The biaxial strain in the plane normal to [001] at which SnO (litharge) attains a given shortest interatomic distance

To determine the biaxial strain in the plane normal to [001] at which SnO (litharge) attains a shortest interatomic distance of 2.223 Å, within 0.002 Å, a series of PBE+D3(BJ) calculations was carried out in the unnamed plane-wave code. Only the settings -1.94, -0.59, 0, +1.35 and +1.64 % can be examined, as the runs are restricted to these values.

The search begins at 0 %, where the value is 2.241 Å.

Because stretching a crystal usually moves its atoms apart, a result that is too high points to the side of the range where -1.94 % lies, and the run at that setting gave 2.222 Å.

That result falls within the tolerance, which brought the search to an end.